## Finding the strain along [001] under uniaxial stress that gives NbCrN2 (Pmm2) a wanted density

We want to find the strain along [001] under uniaxial stress at which the density of NbCrN2 (Pmm2) reaches 7.651 g/cm³, within 0.010 g/cm³. To answer this, we run calculations with WC in Quantum ESPRESSO 7.5. For this question, the available settings are -1.2, 0, +1.2 and +2.4 %, and we cannot compute any values in between.

The search starts at 0 %, where the result is 7.676 g/cm³.

So far the result is too high. We know that stretching a crystal usually lowers its density. This points to +2.4 %, which yields 7.564 g/cm³.

Since the results at 0 % and +2.4 % bracket the target, we choose +1.2 %, which lies between them, and obtain 7.620 g/cm³.

The search ends here without a setting that works. Between 0 % and +1.2 % the result crosses 7.651 g/cm³, but both values fall outside the tolerance. Of the two, 0 % comes closest with 7.676 g/cm³. A straight line between them hits the target at roughly +0.5 %.